**The share of S replaced by Se at which WMoTeS3 (single layer) reaches a target lattice parameter b**

This section looks at the lattice parameter b of WMoTeS3 (single layer). We look for the share of S replaced by Se where it equals 5.674 Å, within 0.010 Å. All runs use MACE-MPA-0 in MACE. Only the following settings are possible for the runs: 0, 33.3, 66.7 and 100 %.

The first run is at 100 %. It gives 5.911 Å.

The search started at one end of the range, and the result was too high. That leaves only the settings on one side. I chose 33.3 % for the next run. The result was 5.756 Å.

We moved in the right direction but did not reach the target. So we continue to 0 %. The result is 5.668 Å.

That is close enough to the target of 5.674 Å. The search stops here.

An interpolation between the runs puts the exact value of 5.674 Å at about 2.3 %.